## Which pressure brings Sn2TeS (P4/mmm) to the desired lattice parameter c

At which pressure does the lattice parameter c of Sn2TeS (P4/mmm) reach 6.22 Å, within 0.01 Å? To answer this I ran calculations with RPBE in VASP. Please keep in mind that the runs are restricted to 0, 0.5, 1 and 2 GPa.

A first run at 0.5 GPa gave a value of 6.24 Å.

With the result too high, I relied on the fact that pressure usually shortens the lattice parameters. That points towards 1 GPa, which gave 6.22 Å.

As this is within the tolerance, no further runs were needed. The search took two runs in total.